# Setting the isotropic strain for a given width of the top valence band of Cs2AgBiBr6 (Fm-3m)

The question is at which isotropic strain the width of the top valence band of Cs2AgBiBr6 (Fm-3m) reaches 1.25 eV, within 0.01 eV. It is answered by PBE calculations in the unnamed code. Only the settings -3, -2.25, -1.5, -0.75 and 0 % can be used for the runs.

A first run at 0 % gives 1.05 eV. Too low a value was returned by the first run, made at an extreme setting. This left settings on a single side, of which -0.75 % was taken next. It gave 1.12 eV. About -2.14 % is obtained as a linear estimate from the last two runs. -2.25 % is the nearest setting available, and 1.25 eV is found there. The target of 1.25 eV is reached within the tolerance. No further settings were tried.

The runs described in this section are listed below in chronological order.

```
strain (%)	top valence band width (eV)
0	1.05
-0.75	1.12
-2.25	1.25
```